The task: find one of 9 crystals that contain silicon whose minimum direct gap is 3.965 eV, within 0.100 eV. We calculate candidates one by one with LDA in ABINIT. We take the structures as relaxed with r2SCAN. For all candidates the mean atomic mass is known in advance. Here it is:

```json
[
  {"candidate": "SiO2", "structure": "P6_3/mmc", "mean atomic mass (u)": 20.03},
  {"candidate": "Si2GeC5", "structure": "Cm", "mean atomic mass (u)": 23.61},
  {"candidate": "Zr3Si3N8", "structure": "R3", "mean atomic mass (u)": 33.57},
  {"candidate": "Mg4SiGeO8", "structure": "F-43m", "mean atomic mass (u)": 23.28},
  {"candidate": "TiSiO4", "structure": "P321", "mean atomic mass (u)": 23.32},
  {"candidate": "SiGeSn2O8", "structure": "R3m", "mean atomic mass (u)": 38.84},
  {"candidate": "SiCO4", "structure": "P321", "mean atomic mass (u)": 17.35},
  {"candidate": "TiSiN2O", "structure": "Cc", "mean atomic mass (u)": 23.99},
  {"candidate": "Si3As4", "structure": "P-43m", "mean atomic mass (u)": 54.85}
]
```

Among crystals that contain silicon, a higher mean atomic mass mostly goes with a smaller minimum direct gap, as earlier results show. This guides our next pick.

Si3As4 goes first. It gives 0.535 eV.

Below the target. Next comes Zr3Si3N8, with a lower mean atomic mass of 33.57 u. It gives 2.365 eV.

This is too low. So we pick a crystal with a lower mean atomic mass: Mg4SiGeO8, with 23.28 u. It gives 4.003 eV.

Mg4SiGeO8 meets the target with 4.003 eV. The search takes three runs.